GaCuO2 (R-3m): strain along [0001] under uniaxial stress required for a given band gap

The strain along [0001] under uniaxial stress at which the band gap of GaCuO2 (R-3m) equals 1.215 eV, to within 0.010 eV, is found by calculations in the unnamed plane-wave code with LDA. Admissible settings: -0.8, 0, +0.8 and +1.6 %. No intermediate values can be computed.

At −0.8 %, the first run yields 1.238 eV.

The first run, made at the end of the available range, gave too high a value. This leaves the settings on one side only. Of these, 0 % is next, and it yields 1.178 eV. The search ends without a match. The neighbouring settings −0.8 % and 0 % give results on either side of 1.215 eV, and both lie outside the tolerance. The nearer of the two is −0.8 % (1.238 eV). Linear interpolation places the target at about −0.49 %.